# Which of the crystals that contain sulfur has the wanted maximum zone-centre phonon frequency without LO shift

The question is this. Which of 14 crystals that contain sulfur has a maximum zone-centre phonon frequency without LO shift of 781 cm⁻¹, within 20 cm⁻¹? The maximum zone-centre phonon frequency without LO shift is calculated for one candidate at a time, with r2SCAN in VASP 6.6.1. The table below gives the volume per atom of each candidate, taken from earlier calculations.

```json
[
  {"candidate": "Ba2SeS", "structure": "P4/mmm", "volume per atom (Å³)": 35.38},
  {"candidate": "Pb4Se3S", "structure": "Pm-3m", "volume per atom (Å³)": 28.86},
  {"candidate": "Mg5Se4S", "structure": "Immm", "volume per atom (Å³)": 19.81},
  {"candidate": "AlAgSeS", "structure": "R3m", "volume per atom (Å³)": 23.43},
  {"candidate": "KIrS2", "structure": "P-3m1", "volume per atom (Å³)": 20.40},
  {"candidate": "Cu2HgGeS4", "structure": "I-42m", "volume per atom (Å³)": 19.90},
  {"candidate": "CdSnS2", "structure": "P4/mmm", "volume per atom (Å³)": 22.21},
  {"candidate": "Cd3TeS2", "structure": "I-4m2", "volume per atom (Å³)": 28.45},
  {"candidate": "BaSnSO6", "structure": "F-43m", "volume per atom (Å³)": 12.14},
  {"candidate": "CdS", "structure": "rock salt", "volume per atom (Å³)": 20.39},
  {"candidate": "CdPbS2", "structure": "P4/mmm", "volume per atom (Å³)": 23.51},
  {"candidate": "TaS", "structure": "NiAs type", "volume per atom (Å³)": 15.33},
  {"candidate": "Ga2Cu2TeS3", "structure": "C2", "volume per atom (Å³)": 20.57},
  {"candidate": "TlBiS2", "structure": "R-3m", "volume per atom (Å³)": 27.30}
]
```

Earlier results for crystals that contain sulfur show a pattern. Those with a larger volume per atom mostly have a lower maximum zone-centre phonon frequency without LO shift. This guides the choice of candidates.

A first calculation, for TaS, gives a maximum zone-centre phonon frequency without LO shift of 375 cm⁻¹. The result lies below the target. We therefore turn to a crystal with a smaller volume per atom: BaSnSO6, at 12.14 Å³. Its value is 768 cm⁻¹. With this result the target is met. The search ends here.